Picking a crystal by ionisation energy from films that contain chlorine

Among 9 films that contain chlorine, I want the one whose ionisation energy comes to 6.670 eV within 0.080 eV. The ionisation energy is calculated with PBE+D3(BJ) in VASP, candidate by candidate. The geometries come from an earlier relaxation with PBEsol. For each candidate the band gap is already known from earlier calculations, as follows.

| candidate | crystal structure | film | band gap (eV) |
|---|---|---|---|
| CsRbCl2(110) | P4/mmm | 6.7 Å | 4.58 |
| Na3Ag2Cl5(010) | Immm | 11.0 Å | 2.16 |
| Mg2BrCl3(11-20) | P-6m2 | 6.5 Å | 3.08 |
| Rb2CdCl4(100) | I4/mmm | 13.0 Å | 3.21 |
| Cu5I2Cl3(110) | – | 9 Å, I at the surface | 0.87 |
| BaCl2(010) | Pnma | 9.3 Å | 5.08 |
| Na2BrCl(110) | P4/mmm | 14.4 Å | 4.65 |
| Cd2PCl(11-20) | P3m1 | 6.5 Å | 1.21 |
| Cu5Cl3F2(110) | – | 9 Å, F at the surface | 0.70 |

I go by a trend from earlier results for films that contain chlorine: the ones with a larger band gap mostly also have a higher ionisation energy.

1. For Na2BrCl(110), the first candidate, the ionisation energy is 6.526 eV.
2. Below target, so I go to BaCl2(010), with a larger band gap of 5.08 eV, and get 6.679 eV.

This is the crystal I was looking for, and the search ends after two runs.